**Using pressure to adjust the lattice parameter c of Sr2ZrSnO6 (P4/mmm)**

For Sr2ZrSnO6 (P4/mmm), the lattice parameter c depends on the pressure. We look for the setting that gives 8.11 Å, within 0.01 Å, using PET-OMat-S in UPET 0.3.1. Not every setting can be computed. The runs are limited to 0, 3, 6 and 9 GPa.

The search begins at 0 GPa, and this run gives 8.24 Å. Here the result is too high. Since pressure usually shortens the lattice parameters, we can tell where to look rather than guess. The next run uses 3 GPa, and it yields 8.19 Å. Following the straight line through the last two runs leads to about 7.8 GPa. So the next run is at 9 GPa, which yields 8.10 Å. This meets the target of 8.11 Å within the tolerance. The search took three runs.

For reference, all of these runs are collected in the table that follows. They appear in the order in which they were carried out.

| pressure (GPa) | c (Å) |
|---|---|
| 0 | 8.24 |
| 3 | 8.19 |
| 9 | 8.10 |